At what biaxial strain in the (001) plane does AlGaN2O8 (C2) have a strain normal to the plane of -0.631 %, within 0.100 %? Calculations with PBE in VASP 6.6.1 answer this. Runs exist for -1.6, -0.8, +0.8 and +1.6 % only.

The first run, at -0.8 %, gives 0.586 %. The value so far is too high. Since a crystal that is stretched in a plane usually gets thinner across it, the next setting is +1.6 %, on the side this points to. It gives -1.169 %.

On a straight line through the previous two results the target falls at about +0.86 %. Running at +0.8 %, the nearest setting, gives -0.586 %. The search is complete after three runs, since the result lies within the tolerance.